## TiCu (P4/nmm): volume per atom against biaxial strain in the (001) plane

At what biaxial strain in the (001) plane does the volume per atom of TiCu (P4/nmm) reach 13.73 Å³, within 0.01 Å³? To be settled by LDA calculations in CP2K. Calculations are limited to the settings 0, +0.75, +1.5 and +2.25 %.

First run at 0 %: 13.45 Å³. As the value is too low and stretching a crystal usually gives it more volume, the search moves to +0.75 %. This gives 13.54 Å³. Drawing a straight line through the last two points puts the target near +2.33 %. The closest setting on offer is +2.25 %. Result: 13.73 Å³. This is close enough to 13.73 Å³, so the search ends here, after three runs.

For reference, the full list of runs, in the sequence they were done:

```
strain (%)  volume per atom (Å³)
0                          13.45
0.75                       13.54
2.25                       13.73
```